# Locating a crystal of required maximum atomic spin moment among crystals that contain palladium

A crystal is sought among 10 crystals that contain palladium whose maximum atomic spin moment lies within 0.1 μB of 1.9 μB. The candidates are calculated in turn with PBEsol, run in CP2K 2026.2.

Earlier calculations give the following values of density of states near the Fermi level for the candidates.

| candidate | DOS within 0.2 eV of the Fermi level (states/eV per atom) |
|---|---|
| Ni2Pd (P-3m1) | 1.639 |
| Fe2Pd (I4/mmm) | 0.816 |
| MnFe2Ni2Pd (Cm) | 0.693 |
| MnPdSb (half-Heusler) | 0.308 |
| Mn2CoPd (P4/mmm) | 0.491 |
| Fe3Pd (Cu3Au type) | 1.076 |
| Fe2PdPt (Cmmm) | 0.658 |
| MnPd2Ge (Heusler) | 0.483 |
| Ni2Pd (Immm) | 1.571 |
| MnPd (P4/mmm) | 0.359 |

For crystals that contain palladium, earlier results suggest that a higher density of states near the Fermi level usually comes with a smaller maximum atomic spin moment, so the choice follows that trend.

First, MnPd2Ge is calculated, with a maximum atomic spin moment of 4.1 μB.

This is too high, so a crystal with a higher density of states near the Fermi level is taken next: Fe3Pd, with 1.076 states/eV per atom. It gives 2.8 μB.

Linear estimate from the last two results: the target should lie at a density of states near the Fermi level near 1.487 states/eV per atom. The closest remaining candidate is Ni2Pd (Immm), with 1.571 states/eV per atom. Its result is 0.8 μB.

After three runs, the search stops. The guiding rule, applied to the results so far, calls for a density of states near the Fermi level between 1.076 states/eV per atom and 1.571 states/eV per atom, and no candidate that remains untried has a density of states near the Fermi level in that interval. The nearest value was found for Fe3Pd: 2.8 μB.